In this part we want to find the pressure at which the band gap of W3MoSe8 (P-6m2) reaches 1.089 eV, within 0.020 eV. To answer this we ran calculations with HSE06@PBE in GPAW. Before these calculations, the crystal structures had been relaxed with PBE+D3(BJ). The calculations could be done at 0, 2, 4 and 8 GPa only.

At 0 GPa, the result is 1.222 eV. The value from the first run, at the extreme setting, was too high. With only one direction left to go, we moved on to 4 GPa. This run gave 0.999 eV. From a straight line through the last two runs we expect the target at about 2.4 GPa. The nearest setting is 2 GPa, giving 1.096 eV. This is close enough to 1.089 eV, and we are done after three runs.